For Al2GaAsP2 (P3m1), we search for the biaxial strain in the (0001) plane that brings the c-axis lattice thermal conductivity at 300 K to 23.15 W/(m K), within 0.30 W/(m K). Each run uses PBEsol in VASP. Only the settings 0, +1, +2 and +3 % are available for a run, and the search stays within them.

The first run, at 0 %, gives 29.52 W/(m K). The search starts at the end of the available range, but the value there is too high. As a result, every remaining candidate lies on one side, and +1 % comes next. It yields 28.05 W/(m K).

The value moves toward the target without reaching it. A run further on, at +3 %, returns 23.29 W/(m K). That is close enough to the target of 23.15 W/(m K), and the search ends here.